## Number of layers and the minimum direct gap of BN (Fmm2): locating a target value

The task is to find the number of layers at which BN (Fmm2) has a minimum direct gap of 4.5 eV. A deviation of 0.1 eV is allowed. Each run is a calculation with LDA, done in GPAW. Structure relaxation was done earlier, with rev-vdW-DF2. The runs can be done at 1, 2, 3 and 4 layers. No other settings are possible.

Start with 4 layers. The calculation returns 3.9 eV. Step 2. The value from the first run is too low. That run used an end setting, so all remaining settings lie on one side of it. We take 2 layers next. The result is 4.2 eV. The value moved toward the target but did not reach it. So we continue to 1 layer. It gives 4.6 eV. The target of 4.5 eV is reached within the tolerance. The search ends after three runs.